In this part I wanted to find out at which biaxial strain in the (001) plane the density of InCuW2O8 (C2/c) reaches 8.042 g/cm³, within 0.009 g/cm³. To answer this I ran calculations with PET-OMAD-S in UPET. Only -1, -0.5, 0, +0.5 and +1 % could be used as settings in my runs.

The first calculation was at 0 %, and the result was 8.089 g/cm³. The value so far was too high. Since stretching a crystal usually lowers its density, I moved to +0.5 %, which gave 8.042 g/cm³. Because this result is within the tolerance of the target, I did not need any further runs.